## Selection of a crystal of prescribed band gap from films that contain antimony

For 11 films that contain antimony, the band gap is computed candidate by candidate with PBE in VASP until one reaches 1.01 eV within 0.05 eV. Earlier calculations give the mean nearest-neighbour distance of each candidate:

| candidate | crystal structure | film | mean nearest-neighbour distance (Å) |
|---|---|---|---|
| AlIn4SbP4(010) | Cm | 8.4 Å | 2.51 |
| Al4SbAs2P(11-20) | P3m1 | 10.2 Å | 2.45 |
| Ga4InSb2As3(010) | Imm2 | 8.5 Å | 2.55 |
| Al3Ga2Sb5(010) | Cm | 8.8 Å | 2.68 |
| Ti2Sb(001) | I4/mmm | 22.2 Å | 2.78 |
| LaSb(001) | – | 13 Å, La at the surface | 3.23 |
| Ni3Sn2Sb2(110) | C2/m | 7.7 Å | 2.55 |
| Al4Sb2AsP(11-20) | R3m | 8.4 Å | 2.50 |
| LaZnSbO(100) | P4/nmm | 8.5 Å | 2.47 |
| In3BiSb2(100) | – | 7 Å, Sb at the surface | 3.13 |
| Al4GaSb5(11-20) | R3m | 4.4 Å | 2.64 |

The selection is guided by earlier results for films that contain antimony: in these, the band gap mostly falls as the mean nearest-neighbour distance rises.

Starting with LaSb(001), the band gap is 0.00 eV. The result is too low. Next is a crystal with a smaller mean nearest-neighbour distance: Ti2Sb(001), with 2.78 Å. It gives 0.00 eV. The last value lies below the target. Moving to a smaller mean nearest-neighbour distance, Al4SbAs2P(11-20) (2.45 Å) is calculated, and 1.08 eV is obtained. A linear estimate in mean nearest-neighbour distance gives about 2.47 Å. The best match left is LaZnSbO(100) (2.47 Å), with 0.51 eV. We find no crystal that meets the criterion. The expected mean nearest-neighbour distance lies between 2.45 Å and 2.47 Å, as inferred from the computed values and the rule used to select candidates. None of the candidates not yet computed has a mean nearest-neighbour distance in that range. The closest computed value, 1.08 eV, belongs to Al4SbAs2P(11-20).